Calculations with PBEsol in the unnamed code were used to find the share of Zn replaced by Mg giving Zn3CdTe4 (Pm) a mean nearest-neighbour distance of 2.65 Å, within 0.01 Å. No runs were possible between or beyond the listed settings, which were 0, 33.3, 66.7 and 100 %.

The first run, at 33.3 %, gave 2.67 Å. The value was too high. With only one run, the direction was unknown, so a second run followed at 0 %, giving 2.65 Å. That met the target of 2.65 Å within the tolerance, so the search stopped.